Worked exercise: finding the strain along the line at right angles to a shortest lattice vector under uniaxial stress that gives ZrS2 (single layer) a chosen minimum direct gap

The minimum direct gap of ZrS2 (single layer) depends on the strain along the line at right angles to a shortest lattice vector under uniaxial stress. We look for the strain along the line at right angles to a shortest lattice vector under uniaxial stress at which it equals 1.53 eV, within 0.02 eV. All runs use PBEsol in FLEUR MaX-R8.1. Only the settings 0, +1.2, +2.4 and +4.8 % are available for the calculations.

Start with a run at 0 %. This gives 1.62 eV. The first setting lies at the end of the range. Its value is too high. So the search continues on the one side that is left, with +1.2 %. This gives 1.53 eV. That is close enough to 1.53 eV. No further run is needed.